Finding the pressure at which GaCuI4 (P2/m) reaches a target change in volume per atom

Here the pressure is varied until the change in volume per atom of GaCuI4 (P2/m) comes to -9.25 %, allowing 0.50 % either way. Each run is a PBE+D3(BJ) calculation in GPAW. Runs can be set up at 1.5, 3, 4.5 and 6 GPa, but not at any setting other than these.

At 6 GPa the result is -14.49 %. The first run used a setting at one end of the range, and its value came out too low. That leaves only the settings on one side, so the next run uses 4.5 GPa. It gives -12.02 %. A straight line through the last two runs reaches the target at about 2.8 GPa. The nearest available setting is 3 GPa, which gives -9.15 %. That is within tolerance of the target, so the search stops here.